# Screening films with (11-20) faces that contain tellurium for a given maximum atomic spin moment

The aim is to find, among 11 films with (11-20) faces that contain tellurium, one with a maximum atomic spin moment of 3.15 μB, to within 0.08 μB. Candidates are calculated one after another with PBEsol, using GPAW.

From previous calculations, the densities of states near the Fermi level of the candidates are:

```
candidate        crystal structure   film  DOS within 0.2 eV of the Fermi level (states/eV per atom)
CrFeTeSe(11-20)               P3m1  7.7 Å                                                      0.802
MnPdTe2(11-20)               P-3m1  8.3 Å                                                      0.494
Fe2TeSe(11-20)               P-6m2  5.8 Å                                                      0.970
MnCdTe2(11-20)               P-3m1  6.2 Å                                                      0.430
CrAgTe2(11-20)               P-3m1  8.3 Å                                                      0.331
Cr2SbTe(11-20)               P-6m2  8.0 Å                                                      0.559
MnNiTe2(11-20)                R-3m  5.7 Å                                                      0.510
CdCoTe2(11-20)                 R3m  6.4 Å                                                      1.012
CrPtTe2(11-20)               P-3m1  8.4 Å                                                      0.711
ZnCrTe2(11-20)                R-3m  7.9 Å                                                      0.431
CrAgTeSe(11-20)                R3m  8.6 Å                                                      0.443
```

To choose among the candidates, we use what earlier results show for films with (11-20) faces that contain tellurium: a higher density of states near the Fermi level mostly comes with a smaller maximum atomic spin moment.

1. The search begins with ZnCrTe2(11-20), whose maximum atomic spin moment is 3.53 μB.
2. The result is too high. We move to a crystal with a higher density of states near the Fermi level, MnNiTe2(11-20) (0.510 states/eV per atom), which gives 3.88 μB.
3. The calculation for MnNiTe2(11-20) moved away from the target. The density of states near the Fermi level does not decide everything, and the search continues from here. Since the value lies above the target, we take CrPtTe2(11-20), whose density of states near the Fermi level is higher at 0.711 states/eV per atom. Its result is 2.89 μB.
4. The result is too low. We move to a crystal with a lower density of states near the Fermi level, Cr2SbTe(11-20) (0.559 states/eV per atom), which gives 3.11 μB.

That matches the target 3.15 μB within the tolerance, and the search ends after four runs.